This search looks among 13 crystals that contain vanadium for a density of 6.2 g/cm³ within 0.2 g/cm³. Candidates are taken one by one, and each is calculated with r2SCAN in VASP 6.6.1. Each candidate is listed with its mean atomic mass, which is known beforehand.

| candidate | structure | mean atomic mass (u) |
|---|---|---|
| Ta3V3B8 | Cm | 55.9 |
| ScVO4 | I4_1/amd | 26.6 |
| Zr3VC4 | Pm-3m | 46.6 |
| VWPC | R3m | 69.4 |
| TiVO4 | Cm | 27.1 |
| Hf2TaVO8 | Cmm2 | 59.7 |
| Ti6VSiC4 | P-6m2 | 34.5 |
| VAg3O4 | C2/c | 54.8 |
| ZrVN2 | P3m1 | 42.5 |
| V2MoS6 | P4_2/mnm | 43.4 |
| VB | Cmcm | 30.9 |
| V2AsC | P6_3/mmc | 47.2 |
| Ta2Nb5VN8 | P3m1 | 61.8 |

For crystals that contain vanadium, earlier results suggest that the density is mostly higher where the mean atomic mass is higher. We use this as a guide.

First, VB is calculated, with a result of 5.7 g/cm³.

Since the result is below the target, the next candidate should have a higher mean atomic mass. We choose Ti6VSiC4 (34.5 u), which gives 4.7 g/cm³.

The result for Ti6VSiC4 moved away from the target, against the rule of thumb, so the mean atomic mass is not the only factor. We continue the search. Because the last result is too low, the next choice is V2MoS6, a crystal with a higher mean atomic mass (43.4 u). It gives 4.0 g/cm³.

With V2MoS6, the result moved the wrong way. The rule of thumb is only a rough guide, and the mean atomic mass is not all that matters. We carry on. Because the last result is too low, the next choice is Hf2TaVO8, a crystal with a higher mean atomic mass (59.7 u). It gives 8.4 g/cm³.

From a straight line through the two most recent results, the target corresponds to a mean atomic mass of about 51.5 u. The closest remaining crystal is VAg3O4 (54.8 u), with a result of 6.3 g/cm³.

This crystal therefore meets the target of 6.2 g/cm³, and the search is complete.